The question here is at which biaxial strain in the (001) plane the density of Ga2AsN (Cm) reaches 5.83 g/cm³, within 0.01 g/cm³, and we answer it with PBEsol calculations in VASP 6.6.1. What we have to work with is a fixed set of settings, namely -1, -0.5, 0, +0.5 and +1 %.

First we try +1 %. That gives 5.70 g/cm³. The value so far is too low, and since stretching a crystal usually lowers its density, the next setting to try is +0.5 %, which gives 5.74 g/cm³. Following a straight line through the last two results lands us near -0.62 %. Running at the closest setting, -0.5 %, we get 5.80 g/cm³. From the last two runs, a straight line suggests about -1.00 %. So -1 % is next, being the nearest we have, and it comes out at 5.83 g/cm³. This lands close enough to 5.83 g/cm³, so we are done after four runs.